# NiF2 (rutile): setting the strain normal to the plane by means of the biaxial strain in the (001) plane

Which biaxial strain in the (001) plane brings the strain normal to the plane of NiF2 (rutile) to −1.397 %, within 0.100 %, was established by successive PBEsol calculations with the unnamed plane-wave code. Only the settings -1.6, -0.8, +0.8 and +1.6 % can be examined, as the runs are restricted to these values.

The value obtained at −0.8 %, the starting point, is 0.768 %. Because a crystal that is stretched in a plane usually gets thinner across it, a result that is too high points to the side of the range where +1.6 % lies, and the run at that setting gave −1.447 %.

This is close enough to the target of −1.397 %, and the search ended after two runs. Interpolated between the runs, the setting for exactly −1.397 % lies at about +1.546 %.